The aim is to find, among 10 crystals that contain titanium, one with a formation energy of -2.7361 eV/atom ± 0.1000 eV/atom. Candidates are calculated one by one with PBE in CP2K 2026.2. For each candidate, the mean atomic mass is known in advance. The values are:

| candidate | mean atomic mass (u) |
|---|---|
| Ti2TaMoSi4 (Pmm2) | 60.62 |
| Sr2TiSnO6 (Pmm2) | 43.78 |
| Sr3TiMoO7 (I4mm) | 43.22 |
| ZrHfTi2Ge4 (Pmm2) | 82.00 |
| ScHfTiCuO6 (R3) | 43.09 |
| TiNb (Pmmn) | 70.39 |
| BaSrTi2O6 (Pmm2) | 41.67 |
| Ti2HgN2 (P4mm) | 64.87 |
| HfTiO4 (Pmmm) | 48.39 |
| TiAlW2 (Heusler) | 110.63 |

Among crystals that contain titanium, earlier results link a higher mean atomic mass to a higher formation energy in most cases. We use this to choose. A first calculation on Ti2TaMoSi4 gives -0.3585 eV/atom. To bring the value down, a crystal with a lower mean atomic mass is chosen. This is BaSrTi2O6 (41.67 u), which gives -3.1103 eV/atom. The linear estimate for the mean atomic mass is about 44.25 u. Sr2TiSnO6 comes closest among the remaining candidates, at 43.78 u. Result: -2.5913 eV/atom. The value is above the target, so we pick a lower mean atomic mass. ScHfTiCuO6 has 43.09 u and gives -2.8461 eV/atom. The value is below the target, so we pick a higher mean atomic mass. Sr3TiMoO7 has 43.22 u and gives -2.7820 eV/atom. This is the crystal sought. The search ends after five runs.